At which pressure does the lattice parameter a of LaInPd2 (P6_3/mmc) reach 4.578 Å, within 0.005 Å? Answered by r2SCAN calculations in VASP. The settings are limited to 0, 2, 4 and 8 GPa.

Run 1, at 4 GPa, gives 4.618 Å.

The result so far is too high, and pressure usually shortens the lattice parameters. 8 GPa is therefore next and gives 4.576 Å.

The target of 4.578 Å is met within tolerance, so the search stops here.